# Screening crystals of space group I-42m for a target value of the mean nearest-neighbour distance

Using PBEsol in VASP, the mean nearest-neighbour distance is calculated for one candidate after another, in order to find which of 11 crystals of space group I-42m reaches 2.79 Å within 0.03 Å. Already known for all candidates is the mean atomic mass, listed in the table below.

| candidate | mean atomic mass (u) |
|---|---|
| MnAg2GeTe4 | 107 |
| BaNa2SiTe4 | 90 |
| CoCu2GeTe4 | 96 |
| ZrHf2SnO8 | 58 |
| Al2GaInP4 | 45 |
| LiHf2BiO6 | 67 |
| Ga3SbP4 | 57 |
| BaCaTi2O6 | 37 |
| Ga2CdSe4 | 81 |
| Mg2GaCuTe4 | 87 |
| Ga3InP4 | 56 |

Since earlier results for crystals of space group I-42m show that a higher mean atomic mass mostly accompanies a larger mean nearest-neighbour distance, this relation serves as a guide in choosing among the candidates. The search begins with CoCu2GeTe4. Its mean nearest-neighbour distance is calculated to be 2.49 Å. The value is too low. Taking MnAg2GeTe4 next, whose mean atomic mass is 107 u and thus higher, gives 2.80 Å. This lies within the tolerance, and the crystal is accordingly the one sought.